### Screening crystals that contain titanium for a chosen density of states near the Fermi level

The task is to find, among 9 crystals that contain titanium, a crystal with a density of states near the Fermi level of 0.43 states/eV per atom, give or take 0.02 states/eV per atom. We compute the candidates one by one with r2SCAN in VASP.

We already have the mean nearest-neighbour distance of every candidate from earlier calculations. The table shows them.

```
candidate  structure  mean nearest-neighbour distance (Å)
Ti2SiGe       Pmc2_1                                2.518
ZrTi2          P-6m2                                2.798
Ti2CN         P4/mmm                                2.141
TiTaC2          R-3m                                2.198
Ti3NiSi4          Pm                                2.419
TiAl2RuW        I4mm                                2.633
Zr3TiN4        Pm-3m                                2.260
TiVAl2        P4/mmm                                2.726
TiNiGePb      Pmn2_1                                2.568
```

In crystals that contain titanium, a higher density of states near the Fermi level mostly goes with a larger mean nearest-neighbour distance, according to earlier results. This guides the search.

First candidate: TiVAl2, with 0.66 states/eV per atom. Since the result is too high, the next candidate has a smaller mean nearest-neighbour distance: Ti2SiGe, at 2.518 Å, giving 0.28 states/eV per atom. A straight line through the last two results puts the target at a mean nearest-neighbour distance of about 2.600 Å. Of the remaining crystals, TiNiGePb comes nearest (2.568 Å). It gives 0.38 states/eV per atom. From the last two results, a straight line gives about 2.593 Å for the mean nearest-neighbour distance. We take TiAl2RuW (2.633 Å) and get 0.66 states/eV per atom. Summary: no hit. Expected mean nearest-neighbour distance: between 2.568 Å and 2.633 Å, based on the results and the search rule. Untried candidates in that range: none. Closest result: TiNiGePb, with 0.38 states/eV per atom.